ZnTe (zinc blende): vary shear strain between [001] and [110] until the mean nearest-neighbour distance is 2.6411 Å (tolerance 0.0009 Å). Calculated with r2SCAN using the unnamed code. Runs are available only at 0, +1.5, +3 and +4.5 %.

At 0 %: 2.6473 Å. Result of the first run is above the target. That run already sat at the limit of the range, so the search can only move one way. +3 % gives 2.6345 Å. From a linear fit to the last two runs, target near +1.5 %. Closest setting +1.5 % gives 2.6408 Å. The result is close enough to 2.6411 Å. Search ends.